We look for a crystal among 16 crystals that contain germanium whose minimum direct gap is 5.2 eV, to within 0.2 eV. Each candidate is calculated in turn with rSCAN, using VASP. These calculations start from structures that had previously been relaxed with r2SCAN. To guide the choice, the table below gives the known mean atomic mass of every candidate.

| candidate | structure | mean atomic mass (u) |
|---|---|---|
| Ga4GeO8 | C2/m | 36.89 |
| TiGeO4 | P-42_1m | 30.75 |
| GeSnO4 | C2 | 42.56 |
| Si3Ge5 | R3m | 55.93 |
| Sc2Ge2Te4Se | Cm | 91.62 |
| HfAl4Si2GeO14 | Cm | 29.05 |
| SiGeO4 | C222_1 | 27.45 |
| Zn2Ge2Sb3P | C2 | 84.03 |
| SiGeSn2O8 | Pmmm | 38.84 |
| Sr2MgGe2O7 | P-42_1m | 38.07 |
| SiGeO4 | P6_3mc | 27.45 |
| Si3Ge | R3m | 39.22 |
| Si11Ge5 | Pm | 42.01 |
| GaGe2SbTe5 | Cm | 108.30 |
| GeSn4PbTe6 | C2/m | 126.69 |
| HfGa4Si2GeO14 | Cm | 36.83 |

Earlier results for crystals that contain germanium show that those with a higher mean atomic mass mostly have a smaller minimum direct gap. This guides the choice of the next candidate. For SiGeSn2O8, the first crystal calculated, the result is 2.0 eV. The result lies below the target. We therefore move to a lower mean atomic mass and calculate SiGeO4 (P6_3mc) (27.45 u), which yields 5.1 eV. The search is complete after two runs, with this crystal as the result.